At which pressure does the lattice parameter a of TaVSi2 (Pmmm) reach 3.348 Å, within 0.004 Å? Calculations with PET-OMAD-S in UPET are used to answer this question. Within this study, a crystal can be computed at 0, 5, 10 and 20 GPa only.

An initial run is made at 0 GPa, and it gives 3.396 Å.

It is well established that pressure usually shortens the lattice parameters. As the current result was too high, the setting 10 GPa was the sensible next choice, and it returned 3.348 Å.

With this result inside the tolerance, the search is complete after two runs.